Matching a target band gap across crystals that contain tellurium

Which of 13 crystals that contain tellurium reaches a band gap of 0.4 eV, within 0.1 eV? We answer this with SCAN in GPAW, calculating one candidate at a time.

Earlier calculations give the mean nearest-neighbour distance of each candidate, listed below.

```
candidate      structure  mean nearest-neighbour distance (Å)
PbTe           rock salt                               3.2415
Zn3TeSe2           I-4m2                               2.4865
Tl2Te5              I4/m                               2.8992
BaTe           rock salt                               3.5335
LiGaTe2             R-3m                               2.8680
In2Te5              I4/m                               2.8495
Mg8TeSeS6             Cm                               2.4740
Li2Al2Te3Se           C2                               2.5306
HgTe         zinc blende                               2.8066
ZnCdTe2             P3m1                               2.6823
Mg3TeSe2           I-4m2                               2.6186
ZnTe              P6_222                               2.6699
GeSnTe2           P4/mmm                               3.0684
```

Among crystals that contain tellurium, a larger mean nearest-neighbour distance mostly goes with a smaller band gap, according to earlier results. The search uses this to pick candidates.

For ZnCdTe2, the first candidate, the calculation yields 1.1 eV.

To bring the value down, the next candidate is Tl2Te5, with a larger mean nearest-neighbour distance of 2.8992 Å. It gives 0.4 eV.

With 0.4 eV, Tl2Te5 meets the target of 0.4 eV. The search takes two runs.